Among 11 crystals of space group I4_1md, one with a maximum zone-centre phonon frequency without LO shift of 329.12 cm⁻¹ (tolerance 4.00 cm⁻¹) is wanted. Candidates are calculated singly with PET-MAD-S 1.6 in UPET 0.3.1. Previous calculations provide the mean nearest-neighbour distance of every candidate, as listed below.

| candidate | mean nearest-neighbour distance (Å) |
|---|---|
| CaCuAs | 2.632 |
| LuAgSeS | 2.712 |
| WAs | 2.551 |
| TaAs | 2.614 |
| LuAuSeS | 2.694 |
| Bi2TeS2 | 2.673 |
| LaAlPb | 2.930 |
| SiGeO4 | 1.782 |
| NbP | 2.541 |
| LuCuSeS | 2.470 |
| NbAs | 2.620 |

Among crystals of space group I4_1md, a larger mean nearest-neighbour distance has mostly gone with a lower maximum zone-centre phonon frequency without LO shift in earlier results. The search uses this to pick candidates. For WAs, the first candidate, the calculated maximum zone-centre phonon frequency without LO shift is 278.67 cm⁻¹. Too low. The next candidate, LuCuSeS, has a smaller mean nearest-neighbour distance of 2.470 Å and gives 327.74 cm⁻¹. The search therefore ends here, with this crystal as the one sought.